## CdCu2SiTe4 (I-42m): biaxial strain in the (100) plane required for a given density

The aim was to find the biaxial strain in the (100) plane at which the density of CdCu2SiTe4 (I-42m) reached 6.13 g/cm³, within 0.01 g/cm³. This was determined by calculations with PBEsol in VASP. Calculations could be carried out only at -4.5, -3, -1.5 and 0 %.

The search began at 0 %, where the calculation gave 5.90 g/cm³.
The result up to this point was too low. Because stretching a crystal usually lowers its density, the setting was changed to -3 %. This gave 6.05 g/cm³.
From the last two runs, a linear estimate placed the target at roughly -4.6 %. The nearest setting available was -4.5 %, which gave 6.13 g/cm³.
This met the tolerance, and the search stopped after three runs.

Each of the runs described above appears in the table below, in the order in which it was made.

```
strain (%)  density (g/cm³)
0                      5.90
-3                     6.05
-4.5                   6.13
```